Of 10 crystals that contain sodium, one is sought whose band gap comes to 3.64 eV, within 0.20 eV. Each candidate is calculated in turn with LDA in ABINIT. Structural relaxation preceded these calculations and used PBEsol.

Known values of the mean atomic mass for all candidates:

| candidate | mean atomic mass (u) |
|---|---|
| Na4H3F (P4/mmm) | 14.25 |
| Na3TaS4 (P-43m) | 47.27 |
| NaAlSi2O6 (C2/c) | 20.21 |
| K3NaCr2O8 (P-3m1) | 26.59 |
| NaTaN2 (R-3m) | 57.99 |
| NaSbO3 (R-3) | 38.55 |
| NaLi2Rh3O6 (C2/m) | 36.80 |
| Na3TaNb2O9 (Amm2) | 38.65 |
| NaScSi2O6 (C2/c) | 22.01 |
| Na2AlBS4 (I-4) | 26.50 |

Earlier results for crystals that contain sodium show that those with a higher mean atomic mass mostly have a smaller band gap. This guides the choice among the candidates.

The calculation for Na3TaNb2O9 comes first and yields 2.07 eV. The value is too low. With a lower mean atomic mass of 22.01 u, NaScSi2O6 is next and gives 5.04 eV. A straight line through the two latest results gives about 29.85 u for the mean atomic mass. The nearest candidate left, K3NaCr2O8 at 26.59 u, gives 2.98 eV. A linear estimate from the last two results points to a mean atomic mass of about 25.12 u. The closest remaining candidate is Na2AlBS4, at 26.50 u, which gives 3.53 eV. This crystal meets the target of 3.64 eV within the tolerance and is the one that was looked for.